**Search among crystals that contain tellurium for a given mean nearest-neighbour distance**

The search covers 11 crystals that contain tellurium and looks for a mean nearest-neighbour distance of 2.5079 Å within 0.0200 Å. Each candidate is calculated in turn with PBE+rVV10L in VASP. The following table gives the mean atomic mass of every candidate, known in advance.

\begin{tabular}{lrr}
\hline
candidate & structure & mean atomic mass (u) \\
\hline
WTeS & P3m1 & 114.50 \\
Zn2TeSe & P3m1 & 84.33 \\
SnBiSbTe4 & R3m & 137.12 \\
GeBi2Te2Se2 & R3m & 129.10 \\
Nb2Te3Se & P3m1 & 107.93 \\
PbAs2Te2S2 & R-3m & 96.62 \\
CdTe & rock salt & 120.00 \\
Bi2SbTe3 & P3m1 & 153.75 \\
TiSn2Te6 & P-3m1 & 116.77 \\
SnTeSe & P-3m1 & 108.43 \\
MoSnTe2Se2 & P-6m2 & 104.63 \\
\hline
\end{tabular}

Within crystals that contain tellurium, candidates with a higher mean atomic mass have mostly shown a larger mean nearest-neighbour distance in earlier results, which directs the selection. Starting with GeBi2Te2Se2, the result is 2.9501 Å. This is too high, so the next candidate has a lower mean atomic mass: Zn2TeSe, with 84.33 u. It gives 2.5217 Å. This is the crystal being looked for. The search ends after two runs.